The question is which share of Cd replaced by Zn gives Ga2Cd3GeO8 (Cm) a lattice parameter a of 17.76 Å, to within 0.01 Å. I answered it with PBE calculations in VASP. Runs are only available at 0, 33.3, 66.7 and 100 %.

Starting at 100 %: 17.43 Å. Since the starting run used an extreme setting and fell short, everything left lies on one side of it. 66.7 % is next and gives 17.72 Å. Right direction, but not far enough, so next is 33.3 %: 17.79 Å. There is no setting that hits 17.76 Å. It falls between the results of the adjacent settings 33.3 % and 66.7 %, both outside the tolerance. Closest: 33.3 %, with 17.79 Å. By linear interpolation the target corresponds to about 48 %.